Which strain along [111] under uniaxial stress yields a phonon-limited electron mobility at 300 K across the stress of 1679.2 cm²/(V s) (within 30.0 cm²/(V s)) for SiC (zinc blende)? We answer with PBEsol calculations in Quantum ESPRESSO. The mobility also draws on other calculations: HSE06 bands from VASP, and GGA electron–phonon couplings from Quantum ESPRESSO. The set of possible settings consists of 0, +1.5, +3 and +4.5 % and nothing in between.

We begin with 0 %. The result is 2053.3 cm²/(V s). The run at the extreme setting returns a value above the target. This leaves settings on one side only, and the next candidate there is +1.5 %. It yields 1891.6 cm²/(V s). A linear estimate puts the target at about +3.5 %. The closest available setting is +3 %, which yields 1673.6 cm²/(V s). This matches the target 1679.2 cm²/(V s) within the tolerance, so no further run is needed. The search uses three runs.